# Finding the biaxial strain in the (001) plane that gives HfO2 (P2_1/c) the band gap I want

To find the biaxial strain in the (001) plane at which HfO2 (P2_1/c) has a band gap of 3.95 eV (within 0.01 eV), I ran a series of PBE calculations with VASP. The calculations can only be done at -2, -1, 0, +1 and +2 %, not at values in between.

At 0 %, the first result is 4.03 eV. That is too high, and since a single run does not show which way to go, a second run was made at +2 %, giving 3.94 eV. That falls within the tolerance, so no further runs are needed.